Strain along [110] under uniaxial stress as a handle on the volume per atom of BAs (zinc blende)

The question is at which strain along [110] under uniaxial stress the volume per atom of BAs (zinc blende) reaches 13.56 Å³, within 0.01 Å³. I answered it with PBEsol calculations in VASP. For reference, the setup only allows runs at -2.25, -1.5, -0.75 and 0 %.

At -1.5 %, the first calculation comes out at 13.48 Å³. The current value is too low, and stretching a crystal usually gives it more volume. That makes 0 % the sensible next step. It gave 13.63 Å³.

A straight-line fit to the last two runs points to about -0.70 %. The nearest setting is -0.75 %, with a result of 13.56 Å³. This one is inside the tolerance, which ends the search.